# Search among films that contain nitrogen for a crystal with a given ionisation energy

Among 15 films that contain nitrogen, we look for one with an ionisation energy of 5.67 eV within 0.10 eV, calculating candidates one at a time with HSE06@PBE in GPAW 26.7.0. Structural relaxation was carried out beforehand with PBEsol.

Earlier calculations give the following values of band gap for the candidates.

```
candidate           crystal structure                     film  band gap (eV)
Zr3Si3N6Cl2F4(010)                  –   7 Å, Cl at the surface            4.3
InAlN2(010)                         –  12 Å, In at the surface            2.1
LiZnN(110)               half-Heusler                   10.3 Å            1.7
AlAsN2O(010)                       Cc                   11.6 Å            3.6
Li2SnN2(10-11)                  P-3m1                    5.0 Å            2.1
Al2GaInN4(11-20)                 P3m1                    6.5 Å            2.5
NaN3(100)                        C2/m                   17.7 Å            5.4
GaInN2(010)                        Cm                   10.1 Å            1.8
Al3InN4(010)                       Cm                    6.4 Å            2.9
AlB2N3(100)                     I-4m2                    8.1 Å            2.8
AlB3PN3(010)                       Cm                    5.6 Å            2.9
GaN(110)                  zinc blende                    4.8 Å            2.4
Ca2IN(11-20)                     R-3m                    7.5 Å            2.3
AlGaPN(010)                        Cm                    5.2 Å            2.0
MgSiN2(11-20)                    P3m1                    7.7 Å            3.0
```

The choice uses the trend found earlier for films that contain nitrogen: a larger band gap mostly comes with a higher ionisation energy.

The first candidate, NaN3(100), gives 6.28 eV. Since the result is too high, we turn to a smaller band gap and take Zr3Si3N6Cl2F4(010) (4.3 eV). It gives 6.74 eV. The result for Zr3Si3N6Cl2F4(010) runs against the rule of thumb and lies further from the target, so more than the band gap matters. We continue. A smaller band gap should lower the result, so MgSiN2(11-20) (3.0 eV) is calculated next, giving 5.68 eV. It is thus the crystal sought, identified after three runs.